Maximum zone-centre phonon frequency without LO shift across crystals of two elements: looking for a match

I want to find which of 12 crystals of two elements has a maximum zone-centre phonon frequency without LO shift of 248.83 cm⁻¹, within 10.00 cm⁻¹. I calculate the maximum zone-centre phonon frequency without LO shift for one candidate at a time with optB88-vdW in VASP 6.6.1. Here is the mean nearest-neighbour distance of each candidate, as known from earlier work:

\begin{tabular}{lrr}
\hline
candidate & structure & mean nearest-neighbour distance (Å) \\
\hline
FeCo & CsCl type & 2.4517 \\
GeSn & zinc blende & 2.6970 \\
LiCl & wurtzite & 2.3668 \\
LaSb & rock salt & 3.2704 \\
MoSi2 & P6\_222 & 2.5760 \\
SiO2 & I-42d & 1.6271 \\
SiGe & wurtzite & 2.4169 \\
VFe & CsCl type & 2.4824 \\
Ta3In & P4/mmm & 2.8785 \\
TaAl3 & Cmmm & 2.7409 \\
NbGe2 & I4/mmm & 2.7860 \\
MoS2 & R3m & 2.4210 \\
\hline
\end{tabular}

Among crystals of two elements, a larger mean nearest-neighbour distance has mostly gone with a lower maximum zone-centre phonon frequency without LO shift in earlier results, so I let that guide the choice. Candidate 1 is Ta3In. Result: 175.58 cm⁻¹. Below target. Next candidate: NbGe2, mean nearest-neighbour distance 2.7860 Å, which is smaller. It gives 207.52 cm⁻¹. That falls short, so I went to a smaller mean nearest-neighbour distance with TaAl3 (2.7409 Å): 340.61 cm⁻¹. Stopping the search. By the guiding rule and what I have computed, the mean nearest-neighbour distance of the crystal I am after should sit between 2.7409 Å and 2.7860 Å. None of the remaining candidates lies there. Closest so far: NbGe2, at 207.52 cm⁻¹.